At which biaxial strain in the (001) plane does the density of Pt2Ir2Si3Ge (Pm) reach 12.97 g/cm³, within 0.03 g/cm³? r2SCAN calculations in VASP 6.6.1 answer this. The available settings are -1, 0, +1 and +2 %, and no others.

The first run, at 0 %, gives 12.88 g/cm³. So far the result is too low, and stretching a crystal usually lowers its density. The search therefore moves to -1 % and obtains 13.03 g/cm³. The search ends without a match. -1 % and 0 % are adjacent settings whose results bracket 12.97 g/cm³, but neither is within the tolerance. Closest: -1 %, giving 13.03 g/cm³. A straight line between the two reaches the target near -0.6 %.